Of 11 films that contain oxygen, which reaches an electron affinity of 2.76 eV, within 0.20 eV? Calculations with PBE in GPAW answer this, one candidate at a time. Before these calculations, each structure was relaxed with PBEsol. Earlier calculations give the band gap for each candidate, as follows.

```
candidate        crystal structure                    film  band gap (eV)
ScAlO3(11-20)                  R3c                  10.1 Å            3.9
LiLa2TaO6(010)              P2_1/c                  11.5 Å            3.5
LiInO2(001)               I4_1/amd                   9.3 Å            1.1
SnO2(10-10)                 P3_121                  10.6 Å            1.3
LiAlO2(11-20)                 R-3m                   4.2 Å            2.5
ZrO2(001)                        –  8 Å, Zr at the surface            2.8
TaInO4(001)                      –   8 Å, O at the surface            2.6
PbO2(100)                     Pbcn                   5.1 Å            0.5
CaHfO2F2(11-20)                R3m                   7.4 Å            4.2
YGaO3(001)                    C2/m                   6.0 Å            2.2
TiGeO4(100)                 Pmn2_1                   4.4 Å            1.0
```

Earlier results for films that contain oxygen show that a larger band gap mostly goes with a smaller electron affinity. This guides the choice of candidates.

The first candidate is ZrO2(001), with an electron affinity of 2.34 eV. The result lies below the target, so LiAlO2(11-20) is tried next, as its band gap is smaller (2.5 eV). It gives 2.68 eV. That is close enough to the target, and this crystal is the one looked for.